Using HSE06 in VASP, we calculate the minimum direct gap of 11 crystals that contain germanium one at a time until we find one that reaches 4.2 eV within 0.1 eV. Before these calculations were made, the crystal structures had been relaxed with a different method, PBE.

The mean atomic mass of each candidate is known beforehand and is listed below.

| candidate | structure | mean atomic mass (u) |
|---|---|---|
| ZrTi2GeO8 | P2 | 32.3 |
| Si5Ge | P2/m | 35.5 |
| Si7Ge | Cmm2 | 33.7 |
| GeO2 | I4_1/amd | 34.9 |
| ZrTiGe2O6 | I4mm | 38.0 |
| ZrGeO4 | Cmmm | 38.0 |
| Si5Ge3 | P3m1 | 44.8 |
| HfTi2GeO8 | P422 | 39.6 |
| In2Ge2O7 | C2/m | 44.3 |
| Li8SiGeO8 | Amm2 | 15.8 |
| SiGe | Pmna | 50.4 |

Earlier results for crystals that contain germanium show that those with a higher mean atomic mass mostly have a smaller minimum direct gap, and this guides our choice among the candidates.

The first candidate is HfTi2GeO8, and the calculation gives a minimum direct gap of 1.7 eV. To raise the result, a candidate with a lower mean atomic mass is selected: ZrTi2GeO8 (32.3 u), giving 4.3 eV. The result lies close enough to the target of 4.2 eV, and this crystal is therefore the one sought.